At what biaxial strain in the (0001) plane does the band gap of In2S3 (R-3m) reach 0.574 eV, within 0.007 eV? To be settled by PBE+D3(BJ) calculations in VASP 6.6.1. Only -1.5, -0.75, 0, +0.75 and +1.5 % can be run, and nothing else is available.

Starting at 0 % gives 0.507 eV.

Result below target, direction not yet known. A further run at −1.5 % gives 0.571 eV. 0.571 eV at −1.5 % meets the target of 0.574 eV. Done in two runs.